# Tuning the minimum direct gap of GaIn3S6 (R3) by biaxial strain in the (0001) plane

This search concerned the biaxial strain in the (0001) plane needed for GaIn3S6 (R3) to reach a minimum direct gap of 1.250 eV, within 0.040 eV. The minimum direct gap was calculated with HSEsol, using VASP 6.6.1. Relaxation of the crystal structures had been carried out beforehand with r2SCAN. Runs were possible at -3, -1.5, 0, +1.5 and +3 % and at no intermediate or further settings.

The first value obtained, at 0 %, was 1.456 eV. The value lay above the target, but one run did not indicate the direction of change. A second run at +1.5 % gave 1.320 eV. Since the last step had not gone far enough, the search continued in the same direction to +3 %, which gave 1.143 eV. The target of 1.250 eV lay between the results for +1.5 % and +3 %, which were neighbouring settings, but neither result was within the tolerance. The closer of the two was +1.5 %, with 1.320 eV. A straight line between the two results reached the target at about +2.1 %.